The question is at which biaxial strain in the (010) plane the in-plane stress of W3MoSi8 (P2/m) reaches 8.6 GPa, within 2.0 GPa. I answered it with PET-MAD-S 1.6 calculations in UPET 0.3.1. Only -3, -1.5, +1.5 and +3 % are available as settings for the runs, so intermediate values can't be checked directly.

The first setting tried is +3 %, which gives 13.6 GPa. As the value is too high and more stretching needs more tensile stress, the search shifts to +1.5 %. That run gave 7.3 GPa.

Good enough, as it's inside the tolerance, and the search ends there. For exactly 8.6 GPa, interpolation between runs gives a setting of about +1.81 %.